## Choosing the share of Si replaced by Ge at which Si (C2/m) attains a required volume per atom

We want the share of Si replaced by Ge at which Si (C2/m) has a volume per atom of 22.5 Å³, within 0.1 Å³. To find it, runs are made with r2SCAN in VASP 6.6.1. Calculations can be run only at the following settings: 0, 37.5, 62.5, 75 and 100 %.

The first run, at 37.5 %, gives 21.9 Å³.

Too low, then. Since one run alone does not indicate the direction, we make a second at 75 % and obtain 23.0 Å³.

A straight line through the last two runs reaches the target at about 58 %. The nearest available setting is 62.5 %, which gives 22.6 Å³.

This is within the tolerance of the target, and the search is complete.